## Finding the share of Se replaced by S at which CaSn3Se4 (Pm-3m) reaches a target density

At what share of Se replaced by S is the density of CaSn3Se4 (Pm-3m) equal to 4.504 g/cm³, within 0.050 g/cm³? We answer with r2SCAN runs in the unnamed plane-wave code. We may compute the crystal at 0, 25, 50, 75 and 100 % and at no other setting.

Run 1, at 75 %, gives 4.750 g/cm³.

This is too high, and one run cannot show which way to go, so a second run is made at 100 %. It gives 4.495 g/cm³.

This matches 4.504 g/cm³ within the tolerance, which ends the search.

An interpolation between the runs gives about 99.1 % for exactly 4.504 g/cm³.